# Which of the crystals of space group P3m1 has the density we want

The goal is to find, among 10 crystals of space group P3m1, one with a density of 10.14 g/cm³ to within 0.10 g/cm³. We compute the density candidate by candidate, using PET-OMAD-S+D3(BJ) in UPET 0.3.1.

Each candidate comes with a known mean atomic mass:

```
candidate  mean atomic mass (u)
Al2GaSb3                     81
Si2PbC3                      50
W4TeSe7                     118
LaAgSO                       74
WMoSeS3                      76
Al4SeS3                      35
Al3As2N                      41
Cd4SeS3                      78
AlIn5N6                      57
MgSnN2                       43
```

So for crystals of space group P3m1, earlier results say the mean atomic mass and the density mostly rise together. A higher mean atomic mass tends to mean a higher density, and we pick on that basis.

We start with Al4SeS3, whose density comes out as 2.77 g/cm³.

This undershoots. The search turns to W4TeSe7, whose mean atomic mass is higher at 118 u. The result is 10.14 g/cm³.

That matches 10.14 g/cm³, so the search ends here after two runs.